Lattice parameter a of LaNi5 (P6/mmm) as a function of share of Ni replaced by Cu

The aim is the share of Ni replaced by Cu giving LaNi5 (P6/mmm) a lattice parameter a of 5.0203 Å, within 0.0090 Å, found by PBEsol calculations in GPAW. The computed data cover only the settings 0, 40, 60, 80 and 100 %.

The first run, at 0 %, gives 4.9213 Å. The next run uses 60 % and gives 5.0578 Å. It lies on the only remaining side, because the first run, at an extreme setting, was too low. A linear estimate places the target at about 44 %. The run at the nearest setting, 40 %, yields 5.0163 Å. This is within the tolerance of the target, and the search ends.